The question addressed is which biaxial strain in the (001) plane brings the volume per atom of Ge2SnPb (Pmn2_1) to 29.2 Å³, within 0.1 Å³. Answers are obtained from r2SCAN calculations carried out in VASP 6.6.1. Within this study, a crystal can be evaluated at -3, -2, -1 and 0 % only.

Starting at 0 %, one obtains 30.3 Å³. The result up to this point is too high. Given that stretching a crystal usually gives it more volume, the setting −1 % is examined next. It gives 29.9 Å³. A linear estimate from the last two runs places the target near −2.7 %. The closest setting available is −3 %, which yields 29.3 Å³. The result lies within the tolerance, so the search is concluded.